# Finding the pressure that gives TaIrO4 (P2_1/c) the lattice parameter a we want

At what pressure does the lattice parameter a of TaIrO4 (P2_1/c) reach 4.936 Å, to within 0.004 Å? In this example we answer that question with r2SCAN+D3(BJ)-ATM calculations in the unnamed code. Only the following settings are available for the runs: 0, 5, 10, 15 and 20 GPa.

We begin at 0 GPa, which gives 4.986 Å. At the moment the value is too high. It helps to recall that pressure usually shortens the lattice parameters. Following this, we choose 5 GPa, and the result is 4.961 Å. A straight line through the last two runs reaches the target at about 10.0 GPa. The nearest setting available is 10 GPa, which gives 4.938 Å. This is near enough to 4.936 Å, so we stop after three runs.